Finding the biaxial strain in the (0001) plane at which CdSn3Se2S2 (R-3m) reached a chosen strain normal to the plane

The task was to find the biaxial strain in the (0001) plane that brought the strain normal to the plane of CdSn3Se2S2 (R-3m) to 0.5 %, within 0.1 %. Each run was an LDA calculation done in CP2K 2026.2. We restricted ourselves to -1, -0.5, +0.5 and +1 %, because no calculations could be carried out at any other setting.

As a starting point we chose -1 %. The result was 1.1 %. At this point the value was too high. We knew that a crystal that is stretched in a plane usually gets thinner across it, so we chose +0.5 % as the next setting, on the side that this pointed to. It gave -0.6 %. A linear estimate from the last two runs put the target near -0.47 %. We used -0.5 %, the closest setting we could take, and obtained 0.5 %. That result fell within the tolerance of the target, and we ended the search after three runs.